Which of the crystals of space group I4/mmm has the wanted Fermi velocity?

Using PBE in VASP 6.6.1, we search 10 crystals of space group I4/mmm for one with a Fermi velocity of 7.92 ×10⁵ m/s, allowing a deviation of 0.40 ×10⁵ m/s. Candidates are calculated one at a time. The volume per atom of each candidate is known from earlier calculations and is listed below.

| candidate | volume per atom (Å³) |
|---|---|
| WGe2 | 15.457 |
| PtBi2 | 25.720 |
| In | 27.495 |
| Zn3Cd | 17.318 |
| ZrCd2 | 21.658 |
| NiCu2Pt | 12.690 |
| PdIr2 | 14.785 |
| Cr2Al | 12.575 |
| TaNi2 | 13.264 |
| ZnPb3 | 28.717 |

The choice of candidate is guided by earlier results for crystals of space group I4/mmm, in which a larger volume per atom mostly came with a higher Fermi velocity. We begin with Cr2Al. Its Fermi velocity comes out as 2.63 ×10⁵ m/s. The value lies below the target. We therefore choose a crystal with a larger volume per atom, namely Zn3Cd (17.318 Å³), which gives 13.38 ×10⁵ m/s. Drawing a straight line through the previous two points, the target should be near a volume per atom of 14.909 Å³. The nearest remaining candidate is PdIr2, at 14.785 Å³, which gives 3.83 ×10⁵ m/s. The linear estimate from the last two results is a volume per atom of about 15.870 Å³. The closest remaining candidate is WGe2, with 15.457 Å³, and it yields 4.56 ×10⁵ m/s. The search ends without finding the crystal. As the rule guiding the search and the results so far suggest, its volume per atom should be between 15.457 Å³ and 17.318 Å³. No candidate that has not yet been tried lies in this interval. Of the crystals computed, WGe2 gave the closest value, 4.56 ×10⁵ m/s.